Strain along [100] under uniaxial stress needed for a given volume per atom in MoPb2O5 (C2/m)

Target for MoPb2O5 (C2/m): volume per atom of 18.295 Å³, tolerance 0.010 Å³. The setting varied is strain along [100] under uniaxial stress. Calculations use optB88-vdW in CP2K. Runs are possible only at 0, +1, +2 and +3 %.

Starting at +2 %: 18.342 Å³. As stretching a crystal usually gives it more volume, a value that is too high calls for a step toward 0 %. That run gives 18.178 Å³. Drawing a line through the last two results gives about +1.4 %. At +1 % the result is 18.298 Å³. This is within tolerance of the target, so the search ends.